Finding the strain along [110] under uniaxial stress at which the volume per atom of GaInSb2 (P4/mmm) is 26.279 Å³, within 0.020 Å³, took several r2SCAN calculations in VASP, which I describe below. Runs are possible only at 0, +1, +2 and +3 %, so that is the set of settings to choose from.

My starting point was +3 %, and the result there was 26.575 Å³.

The value so far was too high, and since stretching a crystal usually gives it more volume, the next setting had to lie on the side that corrects this. I chose +2 %, which gave 26.424 Å³.

From a linear estimate based on the last two runs, the target should lie near +1.0 %, so I went to the nearest available setting, +1 %, and got 26.269 Å³.

Since this lies within the tolerance, the search was complete after three runs.